### Target transverse strain for Ni3IrSi2Ge2 (Pm) and the strain along [001] under uniaxial stress that yields it

For Ni3IrSi2Ge2 (Pm), the strain along [001] under uniaxial stress is changed until the transverse strain comes to 0.359 %, within 0.080 %. Method: r2SCAN. Program: VASP 6.6.1. Runs are available only at -2.4, -1.2, +1.2 and +2.4 %.

Run 1 at +1.2 % gives −0.373 %. The value so far is too low. Since a crystal that is stretched in one direction usually shrinks across it, the next setting is −2.4 %. It gives 0.770 %. A straight line through the two latest runs meets the target at about −1.1 %. At −1.2 %, the nearest setting, the run gives 0.384 %. This meets the target of 0.359 %. No further runs.